# Surface energy of TiNiSi (Pnma) as a function of thickness of a film with (001) faces

The aim is to find the thickness of a film with (001) faces at which the surface energy of TiNiSi (Pnma) reaches 2.940 J/m², within 0.003 J/m². This is determined by calculations with PBEsol in the unnamed plane-wave code. The set of admissible settings is restricted to 3.5, 7, 10.4 and 13.9 Å.

At 3.5 Å, the starting point, the calculation returns 2.596 J/m².

With the first run placed at the limit of the range and its value below the target, the choice of direction is fixed. The workflow proceeds to 10.4 Å, for which the result is 2.935 J/m².

The last step went in the right direction but not far enough, so the next run is made further on, at 13.9 Å. It gives 2.942 J/m².

The result matches the target within the tolerance, and the workflow stops after three runs.